We look for the share of S replaced by Se that gives WS2 (single layer) a lattice parameter a of 3.288 Å, within 0.008 Å, using Stillinger-Weber calculations in LAMMPS 22 Jul 2025. The available runs cover 0, 16.7, 66.7, 83.3 and 100 % and nothing in between.

A first run at 0 % returns 3.128 Å. With the first run at an extreme setting already falling short, the search can move in one direction only. It continues with 66.7 % and obtains 3.237 Å. A straight line through the last two runs reaches the target at about 98 %. The nearest available setting is 100 %, which gives 3.288 Å. With the target reached within the tolerance, no further runs are needed. In total the search took three runs.